**Finding the pressure that gives SrO (CsCl type) a target band gap**

For SrO (CsCl type), the band gap should come to 2.652 eV, within 0.004 eV. Calculations with LDA in FLEUR MaX-R8.1 determine the pressure needed. All structures were taken after a relaxation with HSE06. Calculations are available only at the following settings: 0, 5, 10, 15 and 20 GPa.

Starting at 0 GPa, the run gives 2.663 eV. Starting at an extreme setting gave a value above the target. The remaining candidates therefore all lie on one side, and 5 GPa is tried next. The result is 2.653 eV. This lies within the tolerance of the target, so the search ends after two runs.